At which strain along [010] under uniaxial stress does the uniaxial stress of TiSi2 (Fddd) reach 3.079 GPa, within 0.700 GPa? Calculations with PBE in VASP 6.6.1 answer this. Calculations are available only at -2.4, -1.2, +1.2 and +2.4 %.

The search starts at +2.4 %. This gives 6.616 GPa. The last result was too high. In general, more stretching needs more tensile stress. This led to +1.2 % as the next setting, with a result of 3.486 GPa. The result lies within the tolerance. No further runs were needed.